# Candidates with a given effective electron mass from crystals of three elements

The target is an effective electron mass of 0.334 mₑ, with a tolerance of 0.010 mₑ, among 9 crystals of three elements. Each candidate is calculated in turn with HSEsol in VASP 6.6.1. Earlier calculations give the minimum direct gap for every candidate, as listed here.

```
candidate     structure  minimum direct gap (eV)
Pb2SeS            P-4m2                      1.3
CsNa2As         Heusler                      1.3
YGaO3               R3c                      5.9
CsNa2Bi         Heusler                      0.6
CsNa2Sb         Heusler                      1.4
TiNiGe     half-Heusler                      1.9
GaAuS2            I-42d                      1.0
ZnBeTe2          Pmc2_1                      2.7
Zn3HgSe4          P-4m2                      1.5
```

Among crystals of three elements, a larger minimum direct gap has mostly gone with a larger effective electron mass in earlier results, and the search uses this as a guide.

For GaAuS2, the first candidate, the result is 0.121 mₑ.

The result falls short of the target. Moving to a larger minimum direct gap, the next candidate is ZnBeTe2 (2.7 eV), which gives 0.299 mₑ.

Too low. The search turns to YGaO3, whose minimum direct gap of 5.9 eV is larger, and finds 0.442 mₑ.

The search closes here with no crystal found, after three runs. Expected range for minimum direct gap, from the results and the search rule: 2.7 eV to 5.9 eV. No candidate that is still untried lies within it. Closest result: 0.299 mₑ, for ZnBeTe2.